For SnO (P4/nmm), we vary the number of layers until the ionisation energy matches 4.23 eV within 0.03 eV. All runs use PBE+D3(BJ) in VASP. The available settings are limited to 1, 2, 3 and 4 layers.

We start at 2 layers and obtain 4.53 eV. Since one run alone does not reveal the direction and the value is too high, we try 3 layers next and obtain 4.30 eV. The direction is right but the step too small, so the next run uses 4 layers and gives 4.22 eV. This value is within the tolerance, which ends the search.